Target maximum gap near the Fermi level 1.1 eV, tolerance 0.1 eV, among 13 hafnium-doped crystals that contain nitrogen. Calculations one candidate at a time, PBEsol in VASP 6.6.1. Earlier calculations give the following change in volume per atom for the candidates.

```
candidate  crystal structure                                                             defect  change in volume (%)
ScAlGa2N4                 Pm                                         Hf-doped, cell of 32 atoms                 1.058
Si5GeN8                  I-4                                         Hf-doped, cell of 28 atoms                 4.012
Si3N4                  I-43d                                         Hf-doped, cell of 28 atoms                 4.018
GaN                 wurtzite                                         Hf-doped, cell of 36 atoms                 3.122
ScAlGaN3                P3m1                                         Hf-doped, cell of 24 atoms                 0.377
Sc3In2N5                C2/m                                         Hf-doped, cell of 30 atoms                 0.224
Y3Sc2InN6               P3m1                                         Hf-doped, cell of 36 atoms                -0.100
ScIn3N4                   Pm                                         Hf-doped, cell of 32 atoms                 0.826
ScAl2GaN4                 Pm  Hf-doped, +3% biaxial strain in the (010) plane, cell of 32 atoms                 0.200
Zr3Ge3N8                  R3                                         Hf-doped, cell of 28 atoms                -0.297
Sc2InN3                 Immm                                         Hf-doped, cell of 30 atoms                 0.199
ScInN2                  R-3m                                         Hf-doped, cell of 28 atoms                 0.534
Y2ScInN4                R-3m                                         Hf-doped, cell of 32 atoms                -0.301
```

Guide for the search: in hafnium-doped crystals that contain nitrogen, earlier results pair a larger change in volume per atom mostly with a larger maximum gap near the Fermi level.

Starting with Hf-doped Si3N4, the maximum gap near the Fermi level comes out as 3.4 eV. A smaller change in volume per atom should lower the result. Candidate Hf-doped ScAlGaN3 (0.377 %) gives 1.1 eV. This crystal is the one sought. Search complete.